The density of HfSiC2 (P-4m2) is to be brought to 7.33 g/cm³, within 0.01 g/cm³, by adjusting the biaxial strain in the (001) plane. All runs use vdW-DF-C09 in SIESTA. The admissible settings are limited to -0.75, 0, +0.75 and +1.5 %.

The run at 0 % returns 7.27 g/cm³.
At this stage the result is too low. It is known that stretching a crystal usually lowers its density. The search therefore moves to −0.75 %, where the value is 7.33 g/cm³.
This lies within the tolerance, and the search ends here.